### Search for a target elastic constant C12 among crystals with the half-Heusler structure

We search 12 crystals with the half-Heusler structure for an elastic constant C12 of 54.44 GPa, allowing a tolerance of 4.00 GPa. Each candidate is treated individually with GPAW 26.7.0 at the LDA level. Previously calculated values of the formation energy are available for all candidates and are reported in the table that follows.

| candidate | formation energy (eV/atom) |
|---|---|
| TiRhAs | -0.9144 |
| MgAgSn | -0.2296 |
| YCdPb | -0.2408 |
| ZnGaAu | -0.2256 |
| TiPdGe | -0.6928 |
| HfPtSi | -1.0388 |
| LuHgSn | -0.3313 |
| HfPdGe | -0.7950 |
| TiCoBi | -0.4357 |
| LiAlSi | -0.2392 |
| ZrAlAu | -0.6549 |
| YGaPb | -0.2640 |

For crystals with the half-Heusler structure, prior data suggest that the formation energy and the elastic constant C12 move in opposite directions: a higher formation energy mostly coincides with a lower elastic constant C12. This relation is used to guide the search.

The search starts with TiPdGe, which gives 138.61 GPa. With the result too high, MgAgSn is selected for its higher formation energy (-0.2296 eV/atom). Its calculated value is 58.05 GPa. Accordingly, this is the crystal in question, and the search ends here.